Choice of the strain along [111] under uniaxial stress for a prescribed volume per atom of SnSb (rock salt)

We determine the strain along [111] under uniaxial stress at which the volume per atom of SnSb (rock salt) reaches 29.415 Å³ within 0.010 Å³, using MACE-MPA-0 calculations in MACE. Calculations are available only at the following settings: -2, -1, 0, +1 and +2 %.

The first setting, 0 %, yields 29.340 Å³. The current value is too low. Since stretching a crystal usually gives it more volume, the next run uses +2 % and gives 29.479 Å³. Taking the last two results as linear gives about +1.1 % for the target. The nearest available setting is +1 %, with 29.408 Å³. As this is within tolerance of the target value, no further runs are needed.

The complete run sequence, in order of execution, is given below.

| strain (%) | volume per atom (Å³) |
|---|---|
| 0 | 29.340 |
| 2 | 29.479 |
| 1 | 29.408 |